The question here is which strain along [001] under uniaxial stress brings the maximum atomic spin moment of TaRuO4 (P2_1/c) to 0.40 μB within 0.01 μB, and we address it with PBEsol in VASP. Only the settings 0, +1.2, +2.4 and +3.6 % were available for the calculations, and any answer must be drawn from them.

A first calculation at 0 % gives 0.47 μB. With the first run at a limit of the range and its value too high, the search could move in one direction only. It turned next to +1.2 %, and the result was 0.44 μB. A linear estimate from the last two runs points to about +2.8 %, so we run at +2.4 %, the closest available setting, and obtain 0.40 μB. This meets the target of 0.40 μB within the tolerance, and the search stops.